Among 10 crystals of space group P2/m that contain tellurium, the search looks for a density of states near the Fermi level of 0.503 states/eV per atom, within 0.020 states/eV per atom. Each candidate receives its own calculation with PBE in VASP 6.6.1. The table below lists the volume per atom for each candidate, taken from earlier calculations.

```
candidate   volume per atom (Å³)
RuMoTe2Se2                  21.9
NbSnTe2Se2                  29.2
Li2ScTaTe4                  24.3
Co3PtTe4                    18.9
Cd4Te2SeS                   25.4
NbMoTe2Se2                  26.2
Sc4Te3O3                    19.3
CoBiTe                      22.7
NbPtTe2Se2                  26.8
Co3NiTe4                    17.8
```

For crystals of space group P2/m that contain tellurium, earlier results link a larger volume per atom to a lower density of states near the Fermi level in most cases. The choice of the next candidate follows this trend.

A calculation for Cd4Te2SeS, the first candidate, gives a density of states near the Fermi level of 0.267 states/eV per atom.

The result falls short of the target. The search moves to a smaller volume per atom and takes RuMoTe2Se2 (21.9 Å³), which gives 0.466 states/eV per atom.

The value is too low, so Co3PtTe4, with a smaller volume per atom of 18.9 Å³, comes next and gives 0.855 states/eV per atom.

Since the value lies above the target, the search picks Sc4Te3O3, whose volume per atom of 19.3 Å³ is larger. It gives 0.494 states/eV per atom.

The crystal therefore fits the target, which ends the search.